I tried to determine the strain along [0001] under uniaxial stress at which MgScGaO4 (R3m) reaches a volume per atom of 11.76 Å³, allowing a deviation of 0.01 Å³. All runs were done with PBE in VASP 6.6.1. Runs were possible only at 0, +1.5, +3 and +4.5 %, so I had to choose from these values.

I started at 0 % and got 11.60 Å³. Because stretching a crystal usually gives it more volume, and my value was too low, I tried +3 % next and obtained 11.76 Å³. Since this lies within the tolerance, I took it as the final result and stopped.